### Search over shear strain between [110] and [001] for a target band gap in MgO (rock salt)

We asked at which shear strain between [110] and [001] the band gap of MgO (rock salt) reaches 6.488 eV, to within 0.010 eV, and answered this with HSE06 calculations in VASP 6.6.1. The setting can take only the values 0, +1.8, +3.6 and +5.4 %, and no other values were available for the calculations.

We started at 0 %, which gives 6.564 eV. Because the first run was made at an extreme setting and its value came out too high, the search can move in one direction only. With +3.6 %, the result is 6.416 eV. A straight line through the last two runs reaches the target at about +1.8 %. The nearest available setting is +1.8 %, which gives 6.493 eV. That result lies within the tolerance, so the search stops after three runs.